The goal is a change in volume per atom of -3.917 % for HfTi3O8 (C222), within 0.300 %, by adjusting the pressure. The runs below were done with PBEsol in SIESTA 5.4.2. The set of settings is fixed at 4, 8, 12 and 16 GPa, and runs outside that set are not possible.

I started at 16 GPa, which gives -7.695 %.

At an end of the range, the first value was too low. There is nothing further out to try, so the search steps inward to 8 GPa, where the value is -4.092 %. This result is close enough to -3.917 %, and the search ends after two runs.